The task: find the biaxial strain in the (0001) plane at which NaN3 (R-3m) has a minimum direct gap of 4.01 eV, to within 0.01 eV. We compute with LDA in SIESTA 5.4.2. The set of possible settings consists of -1.6, -0.8, 0, +0.8 and +1.6 % and nothing in between.

We begin with 0 %. The result is 4.09 eV. The value is too high. A single run cannot show the direction, so a second run at −0.8 % follows and gives 4.05 eV. A linear estimate puts the target at about −1.60 %. The closest available setting is −1.6 %, which yields 4.01 eV. This matches the target 4.01 eV within the tolerance, so no further run is needed. The search uses three runs.